## Screening crystals of space group Amm2 that contain phosphorus by transverse speed of sound

This search goes through 11 crystals of space group Amm2 that contain phosphorus to find one with a transverse speed of sound of 6.506 km/s within 0.100 km/s. Candidates are calculated one by one using PBEsol in VASP. The following table gives the known mean atomic mass for each candidate.

| candidate | mean atomic mass (u) |
|---|---|
| B4AsP3 | 26.39 |
| AlIn3Sb2P2 | 84.61 |
| AlIn3As3P | 78.40 |
| B4SbP3 | 32.24 |
| B4BiP3 | 43.14 |
| Al2In2SbP3 | 62.29 |
| GaIn3P4 | 67.26 |
| GaIn3SbP3 | 78.61 |
| Ga2In2AsP3 | 67.12 |
| Al4AsP3 | 34.47 |
| Al4Sb3P | 63.02 |

We can use a trend from earlier results here. For crystals of space group Amm2 that contain phosphorus, those with a higher mean atomic mass mostly have a lower transverse speed of sound. The first candidate is Al4Sb3P, and its transverse speed of sound comes out as 2.850 km/s. Too low. We pick B4AsP3, whose mean atomic mass is lower at 26.39 u, and obtain 6.486 km/s. This is the crystal we were looking for, so the search stops here.